The aim of this series of runs is to find the biaxial strain in the (100) plane at which the mean nearest-neighbour distance of ZnAg2PbS4 (I-42m) reaches 2.4457 Å, within 0.0009 Å. Each run is a SevenNet-l3i5 calculation in SevenNet. Calculations in this data set can be run only at -1.2, 0, +1.2 and +2.4 %, and no intermediate settings are available.

At 0 %, the starting point, the calculation yields 2.4437 Å. The value so far was too low, and since stretching a crystal usually moves its atoms apart, the search moved to +1.2 %, which gave 2.4484 Å. Although the target of 2.4457 Å lies between the results of 0 % and +1.2 %, which are neighbours among the available settings, neither result is within the tolerance, so no setting was found. Of the two, 0 % is closer, at 2.4437 Å, and a straight line through both results reaches the target near +0.5 %.